# A screen of crystals of space group Fm-3m that contain fluorine for a given minimum direct gap

Which of 14 crystals of space group Fm-3m that contain fluorine has a minimum direct gap of 6.360 eV, within 0.100 eV? We calculate the minimum direct gap for one candidate at a time, with PBEsol in FLEUR. The atomic positions and cells had been relaxed with r2SCAN before these runs. The known values of the mean atomic mass are these:

```
candidate  mean atomic mass (u)
Rb2KAsF6                     40
RbKCa2F6                     32
CaSiF6                       23
Cs2NiF6                      49
Tl2SiF6                      61
Rb2KAlF6                     35
Cs2SiF6                      45
Cs2GeF6                      50
Rb2SiF6                      35
K2NaAlF6                     24
K2SiF6                       24
Cs2NaAlF6                    43
Na3InF6                      30
Rb2KInF6                     44
```

Among crystals of space group Fm-3m that contain fluorine, a higher mean atomic mass mostly goes with a smaller minimum direct gap. Earlier results show this. It guides our choice. We start with CaSiF6. The result is 7.519 eV. The result is too high. A crystal with a higher mean atomic mass should help. We choose RbKCa2F6, at 32 u, and get 6.303 eV. With this crystal the search is complete.